## A screen of crystals that contain chromium for a given elastic constant C11

The question here is which of the 13 crystals that contain chromium comes to an elastic constant C11 of 233 GPa, to within 20 GPa. Calculations are done one candidate at a time, with PET-OMat-S in UPET. Values of formation energy from earlier calculations are listed for every candidate below.

```
candidate   structure  formation energy (eV/atom)
KCrSeS            R3m                     -0.8821
Zn2CrFe        P4/mmm                      0.2061
TiCrCN            R3m                     -0.7471
Cr4MoN5         P-6m2                     -0.5293
CrFeIr4Ge2       R-3m                     -0.0177
Ti3CrMoN5        I4mm                     -1.2009
CrMo3N4         P-3m1                     -0.4997
Cr3Al2WC2        P3m1                     -0.1617
HfTa2CrN4        P3m1                     -0.8272
TiCrB           P-62m                     -0.4468
Cr3In2           R-3m                      0.3131
TiCrSiC           R3m                     -0.4082
CrAl5            R-3c                     -0.0953
```

Among crystals that contain chromium, a higher formation energy has mostly gone with a lower elastic constant C11 in earlier results. The search used this as a guide. The first candidate is Cr3Al2WC2, with an elastic constant C11 of 322 GPa. With the result too high, the next choice is CrFeIr4Ge2, which has a higher formation energy (-0.0177 eV/atom). The calculation gives 245 GPa. This crystal meets the target within the tolerance, and the search finished after two runs.